### Selecting one of the crystals that contain cadmium by its mean nearest-neighbour distance

Goal: a mean nearest-neighbour distance of 2.52 Å, within 0.03 Å. Candidates: 12 crystals that contain cadmium. Method: SevenNet-0+D3(BJ) in SevenNet, one candidate per run.

The table below gives the mean atomic mass of all candidates. These values are known beforehand.

```
candidate   structure  mean atomic mass (u)
CdHg5S6            Pm                108.98
ZnCd2Te3        I-4m2                112.17
CdS            P6_3mc                 72.23
MgZn2CdO4        P3m1                 41.43
CdCu2SnO4        C2/m                 52.78
MgCdGe2As4        I-4                 72.71
MnCdTe2            Cm                105.64
MgCdGeSnO6         R3                 42.40
MgZn2Cd3O6         C2                 49.02
ZnCdBr4          C2/m                 82.90
CdAl2O4        spinel                 32.91
MgZnCdTe3        P3m1                 97.48
```

We use a trend from earlier results. In crystals that contain cadmium, the mean nearest-neighbour distance is mostly larger when the mean atomic mass is higher.

We calculate CdAl2O4 first. It gives 1.97 Å.

Too low. We move to a higher mean atomic mass and pick ZnCdBr4, whose mean atomic mass is 82.90 u. This gives 2.67 Å.

A straight line through the last two results puts the target at a mean atomic mass of about 72.19 u. Of the remaining candidates, CdS comes nearest (72.23 u). It gives 2.54 Å.

That matches the target. The search stops here.